Search among crystals of space group I4/mmm by mean nearest-neighbour distance

Calculations with PET-OMAD-S in UPET 0.3.1, done for one candidate at a time, are used to find which of 13 crystals of space group I4/mmm has a mean nearest-neighbour distance of 2.65 Å, within 0.02 Å. Already available for all candidates is the mean atomic mass, listed here.

```
candidate   mean atomic mass (u)
Ta3Pt4                       189
Ba2CdN2                       83
W2Ge3                        117
HfTa3C4                       96
SrTa2Bi2O9                    72
Y2Sc2BN5                      35
SnPb2Se3                     128
Mg2CdO3                       35
Ba2SnO4                       65
BePd2                         74
VAl3                          33
ZrPt2Si2                     108
YAl8Cu4                       43
```

Since earlier results for crystals of space group I4/mmm show a larger mean nearest-neighbour distance mostly where the mean atomic mass is higher, the candidates are chosen with this in mind.

The first candidate is Y2Sc2BN5, with a mean nearest-neighbour distance of 1.94 Å. With the value below the target, W2Ge3 is tried next for its higher mean atomic mass of 117 u. The result is 2.66 Å. The target of 2.65 Å is met within the tolerance by this crystal, and no further candidates are needed.